Which of the 8 crystals of three elements reaches a volume per atom of 14.48 Å³, within 0.40 Å³, follows from calculations with PBEsol in JDFTx, run for one candidate at a time.

For every candidate, the mean atomic mass is already known and appears in the table.

\begin{tabular}{lr}
\hline
candidate & mean atomic mass (u) \\
\hline
BaHCl (P4/nmm) & 57.93 \\
CaHCl (P4/nmm) & 25.51 \\
Nb2AlC (P6\_3/mmc) & 56.20 \\
CaRu2P2 (I4/mmm) & 60.83 \\
ZrBrN (Pmmn) & 61.71 \\
Sr2SnO4 (I4/mmm) & 51.14 \\
SrHI (P4/nmm) & 71.84 \\
BiTeBr (P3m1) & 138.83 \\
\hline
\end{tabular}

The search relies on a trend from earlier results for crystals of three elements: where the mean atomic mass is higher, the volume per atom is mostly larger as well.

1. Starting with CaRu2P2, the search obtains 15.64 Å³.
2. Since the value lies above the target, the search picks Nb2AlC, whose mean atomic mass of 56.20 u is lower. It gives 14.30 Å³.

This matches the target of 14.48 Å³, and the search ends after two runs.